### The minimum direct gap of Nb2O5 (Pmmn) as a function of biaxial strain in the (010) plane

The question for Nb2O5 (Pmmn) is at which biaxial strain in the (010) plane its minimum direct gap reaches 2.65 eV, within 0.02 eV. We answer it with PBEsol calculations in VASP. Runs exist for -3, -2, -1 and 0 % and for no other settings, so the question has to be answered on this grid.

Our first run is at 0 %. It gives 2.84 eV. Since the first run, made at the end of the range, gave a value that was too high, every setting that could lower it lies on the same side. We take -2 % next and find 2.64 eV. This meets the target. The setting sought is -2 %, with 2.64 eV, found after two runs. Interpolating between the calculated points gives about -1.90 % as the setting for exactly 2.65 eV.